We look for a minimum direct gap of 3.73 eV, within 0.20 eV, among 11 crystals that contain hydrogen. Each candidate gets its own PBEsol calculation in GPAW. Structure relaxation was done separately, with PBE.

Each candidate's mean atomic mass is already available. The table shows it:

| candidate | structure | mean atomic mass (u) |
|---|---|---|
| Na3HF2 | C2/m | 18.00 |
| MoPbH2O6 | R-3 | 40.12 |
| InHF2 | P4/mmm | 38.46 |
| Tl2HCl | P4/mbm | 111.30 |
| GaHO2 | Pnma | 25.68 |
| BaHCl | P4/nmm | 57.93 |
| KNaH2Se2 | Pm | 37.01 |
| AlHO2 | Pnma | 15.00 |
| BeH2 | P3_121 | 3.68 |
| YHO | Fddd | 35.30 |
| Sr2FeH6 | Fm-3m | 26.35 |

For crystals that contain hydrogen, mean atomic mass and minimum direct gap mostly move in opposite directions in earlier results. A higher mean atomic mass thus points to a smaller minimum direct gap. This rule is limited to crystals that contain hydrogen.

For the first candidate, Sr2FeH6, the minimum direct gap is 1.21 eV.

Too low. Next comes BeH2, whose mean atomic mass is lower at 3.68 u. Its result is 7.57 eV.

A straight line through the last two results puts the target at a mean atomic mass of about 17.37 u. Of the remaining candidates, Na3HF2 comes nearest, at 18.00 u. It gives 4.10 eV.

Since the result is too high, the next choice is GaHO2, with a higher mean atomic mass of 25.68 u. The calculation gives 3.25 eV.

The range from 18.00 u to 25.68 u is where the wanted mean atomic mass should lie. That range follows from the results so far and the rule that guided the search. It contains no untried candidate. The closest result was 4.10 eV, for Na3HF2. The search ends here without a match.